# The minimum direct gap of LaAlO3 (R-3c) as a function of pressure: work so far

The question for LaAlO3 (R-3c) is at which pressure its minimum direct gap reaches 3.77 eV, within 0.01 eV. We answer it with PBEsol calculations in FLEUR. We did not relax the structures with the same method. They had been relaxed with r2SCAN before these calculations. We can run the calculation at 0, 3, 6, 9 and 12 GPa, but not at settings between these values.

The search begins at 0 GPa, with a result of 3.83 eV. The first run already used the setting at the end of the range, and its value came out too high. Only settings on one side remain, so the next run used 6 GPa, which gave 3.77 eV. This result is inside the tolerance, so the search is complete.